### Search among crystals of three elements for a wanted density

Calculations with PBE in GPAW were run one candidate at a time to find which of 12 crystals of three elements had a density of 13.659 g/cm³, within 0.300 g/cm³. Before the search, the mean atomic mass of every candidate was already known. The values are listed here.

| candidate | structure | mean atomic mass (u) |
|---|---|---|
| PdPtSi2 | Pmc2_1 | 89.4 |
| VWSi4 | P4/mmm | 57.9 |
| GaAlAs2 | F-43m | 61.6 |
| AlInO3 | R-3c | 38.0 |
| MgTi2O5 | Cmc2_1 | 25.0 |
| SiGeO4 | P6_3 | 27.5 |
| BaAl2P2 | P6_3/mmc | 50.6 |
| GeSnO4 | I-4 | 42.6 |
| Ge2SnPb3 | P3m1 | 147.6 |
| LaFe2P2 | I4/mmm | 62.5 |
| SnSiO4 | F-43m | 35.1 |
| Au4GePb | I-4m2 | 178.0 |

Among crystals of three elements, earlier results indicated that the density was mostly higher where the mean atomic mass was higher. The search was guided by this.

The calculation for the first candidate, GeSnO4, gave 3.621 g/cm³. That was too low, so a crystal with a higher mean atomic mass came next: Ge2SnPb3, whose mean atomic mass was 147.6 u. It gave 6.954 g/cm³. The result was below the target, and we moved to a higher mean atomic mass with Au4GePb (178.0 u), which gave 13.851 g/cm³. This was the crystal we had been looking for, and the search ended there.